Among 12 crystals that contain nitrogen, we look for a band gap of 2.460 eV, within 0.100 eV, and run PW91 in GPAW on one candidate at a time. The table below lists the mean nearest-neighbour distance of every candidate from earlier calculations.

| candidate | structure | mean nearest-neighbour distance (Å) |
|---|---|---|
| Sc2AlInN4 | P3m1 | 2.04 |
| ScN | rock salt | 2.25 |
| TiMoN2 | P-3m1 | 2.15 |
| LiZnN | half-Heusler | 2.13 |
| In2AsN | P-4m2 | 2.35 |
| MoN2 | P6_3/mmc | 1.62 |
| YAl3Ga2N6 | P3m1 | 1.95 |
| Y2PN | P4/mmm | 2.66 |
| ZrCdN2 | R-3m | 2.30 |
| AlN | wurtzite | 1.90 |
| ScInN2 | P4/mmm | 2.29 |
| GaAlN2 | R3m | 1.92 |

Among crystals that contain nitrogen, a larger mean nearest-neighbour distance mostly goes with a smaller band gap, according to earlier results. The search uses this to pick the next candidate.

We begin with Sc2AlInN4, which gives 1.683 eV. The value falls short, so we move to AlN, with a smaller mean nearest-neighbour distance of 1.90 Å. It returns 4.067 eV. A linear estimate from the last two results suggests a mean nearest-neighbour distance of about 1.99 Å. Among those left, YAl3Ga2N6 is nearest, at 1.95 Å. Its result is 2.079 eV. Too low. The next candidate, GaAlN2, has a smaller mean nearest-neighbour distance (1.92 Å) and yields 2.474 eV. With this result the search finds its crystal and stops after four runs.